The task is to find the biaxial strain in the (0001) plane that brings the volume per atom of MoP (NiAs type) to 14.13 Å³, within 0.04 Å³, using LDA in CP2K. Our options for the calculation are -2, -1, 0, +1 and +2 %. Any answer has to be one of these.

First we try 0 %, which gives 13.97 Å³. Here is the reasoning. The value is too low, and stretching a crystal usually gives it more volume. Following that, we pick +2 % and get 14.33 Å³.

A straight line through the last two runs hits the target at about +0.9 %. The nearest available setting is +1 %, and there we get 14.14 Å³. Here the result is inside the tolerance, and the search is done after three runs.